We used Quantum ESPRESSO with PBEsol to work out which strain along [110] under uniaxial stress gave MgS (rock salt) a uniaxial stress of 2.172 GPa, allowing 0.400 GPa either way. Only the settings -3, -1.5, +1.5 and +3 % are admissible for the calculations.

Our first try was at -1.5 %, which came out at -2.079 GPa.

At this point the value was too low. We knew that more stretching needs more tensile stress, so we moved to +1.5 %, which gave 1.919 GPa. This was close enough to 2.172 GPa, so no further runs were needed.